### Searching crystals of space group P-6m2 for a target Debye temperature

Among 11 crystals of space group P-6m2, we seek one with a Debye temperature of 524.6 K, allowing a deviation of 10.0 K. Each candidate is calculated separately with PBEsol, using the unnamed plane-wave code. The table below shows the mean nearest-neighbour distance of every candidate, as known from earlier calculations.

| candidate | mean nearest-neighbour distance (Å) |
|---|---|
| TaW2N3 | 2.19 |
| ThLuAl6 | 2.83 |
| Al3Cd | 2.85 |
| ZrAlWC | 2.35 |
| HfAlWC | 2.33 |
| TiAlWC | 2.27 |
| Ir3Ru3W2 | 2.69 |
| WN2 | 1.63 |
| VW3N4 | 2.14 |
| Mo2SbAs | 2.58 |
| BaAs | 2.96 |

Since earlier results for crystals of space group P-6m2 show that those with a larger mean nearest-neighbour distance mostly have a lower Debye temperature, the mean nearest-neighbour distance served as a guide in choosing the next candidate.

For WN2, the first crystal tried, the result is 686.7 K. Since the value lies above the target, the search moves to a larger mean nearest-neighbour distance and takes TaW2N3 (2.19 Å), which yields 531.2 K. This crystal is the one that was looked for, and the search stopped here.